Sought here is the share of Mg replaced by Li that gives Mg (hcp) an entropy at 298 K of 31.5 J/(K·mol of atoms) within 0.2 J/(K·mol of atoms). The values come from PBEsol in VASP. Runs are possible only at 0, 12.5, 62.5, 87.5 and 100 %.

With 100 % as the starting point, the value is 26.8 J/(K·mol of atoms). Starting from an extreme setting gave a value that was too low. That leaves settings on one side only, and 62.5 % comes next, with a result of 27.3 J/(K·mol of atoms). Not yet far enough. At 12.5 %, further along, the value is 30.5 J/(K·mol of atoms). Moving further in the same direction, a run at 0 % yields 31.5 J/(K·mol of atoms). This falls within the tolerance, so the search for 31.5 J/(K·mol of atoms) ends with four runs.